The question is at which share of Ga replaced by Al the mean nearest-neighbour distance of Ga3InO6 (Cm) reaches 1.8629 Å, within 0.0100 Å. I answer it with MACE-MPA-0+D3(BJ) calculations in MACE. The available runs cover 0, 16.7, 66.7, 83.3 and 100 %, with nothing in between.

The first run, at 100 %, gives 1.8265 Å. A value below the target came from the very first run, which used an extreme setting. Only the settings on the opposite side are left, and 66.7 % is tried next, giving 1.8320 Å. The value moves toward the target without reaching it, so I go on to 16.7 % and get 1.8943 Å. Although 1.8629 Å falls between the results for the neighbouring settings 16.7 % and 66.7 %, neither of them comes within the tolerance, so the search ends without a match. Of the two, 66.7 % comes closest with 1.8320 Å, and interpolating linearly between them puts the target near 42 %.